Picking a candidate from crystals of space group I-4m2 that contain selenium with a given band gap

We have 11 crystals of space group I-4m2 that contain selenium and want the one whose band gap is 0.6 eV, give or take 0.1 eV. Each candidate is calculated separately with r2SCAN in the unnamed plane-wave code.

From earlier calculations we already know the mean nearest-neighbour distance of each candidate:

```
candidate,mean nearest-neighbour distance (Å)
ZnCd4Te4Se,2.74
Mg2ZnSe2S,2.47
RbMg2AsSe,2.67
Mg2Zn2HgSe5,2.52
ScSnSe2I,2.76
Zn5Se2S3,2.37
Y2CuPSe2,2.60
GeBiSbSe4,2.82
Ga2AgAsSe2,2.48
Cd5Se2S3,2.58
RbCa2AsSe,2.92
```

Earlier results for crystals of space group I-4m2 that contain selenium show that those with a larger mean nearest-neighbour distance mostly have a smaller band gap. That is a useful guide when choosing the next candidate. First up is Mg2ZnSe2S, with a band gap of 2.8 eV. That is too high, so the next candidate should have a larger mean nearest-neighbour distance: RbCa2AsSe, with 2.92 Å. It gives 0.7 eV. So this crystal is the one, found after two runs.